**Searching among crystals that contain boron for a crystal with a prescribed formation energy**

The aim of this numerical experiment is to find, among 13 crystals that contain boron, one whose formation energy is -0.7358 eV/atom within 0.0500 eV/atom. The formation energy is calculated with PET-OMat-S in UPET 0.3.1, one candidate at a time.

For each candidate, the mean nearest-neighbour distance is already known from previous calculations, as the table shows.

```
candidate    structure  mean nearest-neighbour distance (Å)
Al3GaB2P6         P31m                                 2.15
Ca3LiMgB3N6       R-3m                                 1.73
InB3N4           P-6m2                                 1.62
VCr3B3C           Amm2                                 1.95
ScB4As5            R3m                                 2.14
BaZn2B2         I4/mmm                                 2.43
B6PN5               R3                                 1.62
Al3BAsP3          Pmm2                                 2.28
Ga2BSb2As         Imm2                                 2.36
B4PN3             Amm2                                 1.63
Pt4BC           I4/mmm                                 2.34
BSbP2             P3m1                                 2.16
AlGaBN3           P3m1                                 1.74
```

For crystals that contain boron, earlier results indicate that a larger mean nearest-neighbour distance mostly comes with a higher formation energy, so the next candidate is picked accordingly.

The calculation for Al3GaB2P6, the first candidate, yields -0.3453 eV/atom.

To bring the value down toward the target, a crystal with a smaller mean nearest-neighbour distance is chosen next: VCr3B3C, at 1.95 Å, which gives -0.4402 eV/atom.

Because the last result is too high, we move to AlGaBN3, whose mean nearest-neighbour distance of 1.74 Å is smaller. The calculation yields -0.7517 eV/atom.

That agrees with the target of -0.7358 eV/atom closely enough, so this is the crystal in question, and the search stops.